**The formation energy of crystals of 5 elements and a search for a set value**

We look for a crystal among 11 crystals of 5 elements with a formation energy of -3.479 eV/atom. A result within 0.100 eV/atom counts. Each candidate is calculated on its own with r2SCAN in VASP 6.6.1. Below is the mean nearest-neighbour distance of each candidate. These numbers are from earlier calculations.

| candidate | structure | mean nearest-neighbour distance (Å) |
|---|---|---|
| Ba2SrZr2SnO9 | Cmmm | 2.24 |
| Zn4Sn4Sb2AsP5 | P1 | 2.45 |
| Ba3Sr3GaBiO2 | P-4m2 | 2.82 |
| Ba4TiTa2FeO12 | I4/mmm | 2.14 |
| BaSrZrTiO6 | P4mm | 2.16 |
| LaTiAlSnO6 | F-43m | 2.07 |
| LaTiFePbO6 | F-43m | 2.12 |
| Ba2SrCaNb4O12 | I4/mmm | 2.18 |
| BaAg2GeSe2S2 | Fmm2 | 2.50 |
| MgZnCd3Te4Se | C222 | 2.70 |
| SrCaZrTiO6 | F-43m | 2.13 |

For crystals of 5 elements, earlier results show that the mean nearest-neighbour distance and the formation energy mostly rise together. So a larger mean nearest-neighbour distance points to a higher formation energy. I chose candidates with this in mind.

1. The search begins with Ba2SrZr2SnO9. Its formation energy is -3.267 eV/atom.
2. The value is too high, so the next crystal needs a smaller mean nearest-neighbour distance. We try BaSrZrTiO6 (2.16 Å) and get -3.532 eV/atom.

It meets the target within the tolerance. The search needed two runs to find this crystal.